**Searching among crystals that contain tin for a target minimum direct gap**

Here the question was which of 9 crystals that contain tin reaches a minimum direct gap of 3.572 eV, to within 0.070 eV. The candidates were done one after another with LAK in VASP. The crystal structures themselves had been relaxed beforehand with a different method, PBE.

The table below gives the mean atomic mass of each candidate, which was known in advance.

| candidate | structure | mean atomic mass (u) |
|---|---|---|
| HfSnO4 | P-4m2 | 60 |
| GeSnN2 | P2_1/c | 55 |
| SnSiO4 | C222_1 | 35 |
| KScSn2O6 | Amm2 | 42 |
| SnPbO3 | cubic perovskite | 75 |
| SnO2 | rutile | 50 |
| SiSn | wurtzite | 73 |
| CdSn5O6 | Cm | 67 |
| HfSi2SnO8 | I-4m2 | 40 |

Among crystals that contain tin, a higher mean atomic mass has mostly gone with a smaller minimum direct gap in earlier results. I used that to guide the choice.

The first candidate is SnO2, and its minimum direct gap comes out at 1.681 eV. Too low, so the next choice is a crystal whose mean atomic mass is lower. That is SnSiO4, at 35 u, and it comes out at 3.525 eV. This is close enough to the target of 3.572 eV, so the search ends here, after two runs.